To find the pressure that gives Si3SnC4 (P-43m) a volume per atom of 11.677 Å³ (within 0.030 Å³), we ran a series of GFN1-xTB calculations in tblite. Only the settings 0, 4, 8 and 12 GPa can be used here, so any value in between has to be judged from these runs.

Starting at 12 GPa, we obtain 11.070 Å³. The current value is too low, and pressure lowers the volume per atom. This points to 4 GPa as the next setting. The run gives 11.467 Å³. Fitting a straight line to the last two runs gives about −0.2 GPa. The nearest available setting, 0 GPa, yields 11.698 Å³. That meets the target within the tolerance, which ends the search after three runs.